Which of 14 strontium-doped crystals that contain oxygen has a change in volume per atom of −0.95 % within 0.20 % is determined by PBEsol calculations in the unnamed plane-wave code, one candidate at a time.

From earlier calculations, the candidates have the following distances to the site's neighbours.

| candidate | crystal structure | defect | mean distance to neighbours (Å) |
|---|---|---|---|
| Ba2ZrO4 | I4/mmm | Sr-doped, cell of 35 atoms | 2.8071 |
| LaScO3 | Pnma | Sr-doped, cell of 40 atoms | 2.6777 |
| CaCu2O3 | Pmmn | Sr-doped, cell of 48 atoms | 2.5059 |
| Ba2ScNbO6 | Fm-3m | Sr-doped, cell of 40 atoms | 2.3123 |
| TiO2 | P4_2/mnm | Sr-doped, cell of 48 atoms | 2.3217 |
| KNbO3 | P4mm | Sr-doped, cell of 40 atoms | 2.7692 |
| Ca2NbBiO6 | Amm2 | Sr-doped, cell of 40 atoms | 2.4886 |
| LaYO3 | R32 | Sr-doped, cell of 30 atoms | 2.5156 |
| Y3TaO7 | Cmcm | Sr-doped, cell of 44 atoms | 2.5832 |
| PbTiO3 | P4mm | Sr-doped, cell of 40 atoms | 2.3688 |
| Ba2ZrTiO6 | Amm2 | Sr-doped, cell of 40 atoms | 2.8748 |
| LiLa2FeO6 | R-3 | Sr-doped, cell of 40 atoms | 2.6565 |
| BaCaTi2O6 | Amm2 | Sr-doped, cell of 40 atoms | 2.7759 |
| Ba3MoO6 | C2/m | Sr-doped, cell of 40 atoms | 2.4536 |

In strontium-doped crystals that contain oxygen, earlier results link a larger distance to the site's neighbours mostly to a smaller change in volume per atom. This trend guides which candidate comes next.

The search begins with Sr-doped LaScO3, at 0.15 %. Since the value exceeds the target, Sr-doped BaCaTi2O6 follows, with a larger distance to the site's neighbours (2.7759 Å) and a result of −2.20 %. A linear estimate from the last two results gives a distance to the site's neighbours of about 2.7237 Å. The closest remaining candidate, Sr-doped KNbO3 at 2.7692 Å, yields −0.97 %. This crystal satisfies the target within tolerance and is the one sought.